Search over biaxial strain in the (001) plane for a target volume per atom of B2AsN (P-4m2)

At which biaxial strain in the (001) plane does the volume per atom of B2AsN (P-4m2) reach 9.37 Å³, within 0.03 Å³? This is determined by calculations with r2SCAN+rVV10 in VASP 6.6.1. No settings other than -2, -1, 0, +1 and +2 % can be run.

A first run at +1 % gives 9.68 Å³.

Result so far: too high. It is known that stretching a crystal usually gives it more volume. Accordingly, -1 % was run next and gave 9.39 Å³.

This falls within the tolerance, so no further settings were tried.